The effective electron mass of crystals that contain sulfur and the choice of a crystal

Which of 11 crystals that contain sulfur reaches an effective electron mass of 1.460 mₑ, within 0.020 mₑ, is settled by calculation. With PBE in VASP 6.6.1, the candidates are treated one at a time. Previous calculations provide the band gap for all candidates. They are shown in the table that follows.

```
candidate	structure	band gap (eV)
Zr3HfS8	I-42m	0.96
Zn7HgS8	Pm	1.38
LiBS2	R3m	1.06
Cd2TeS	Cm	0.43
Mg2PbSe2S	P-3m1	1.07
Mg2TeS	P-4m2	1.67
Zn5Te4S	R3m	0.49
KTaAg2S4	I-42m	1.26
Mg4TeSe2S	Pm	1.83
Na3PS4	P-42_1c	2.28
Na4SiGeS6	Cm	2.33
```

Among crystals that contain sulfur, a larger band gap has mostly gone together with a larger effective electron mass in earlier results, and the search makes use of this.

First we calculate Na3PS4, which gives 0.648 mₑ. The result lies below the target. We therefore turn to a crystal with a larger band gap, namely Na4SiGeS6 (2.33 eV), and obtain 1.453 mₑ. This crystal satisfies the search, which ends here after two runs.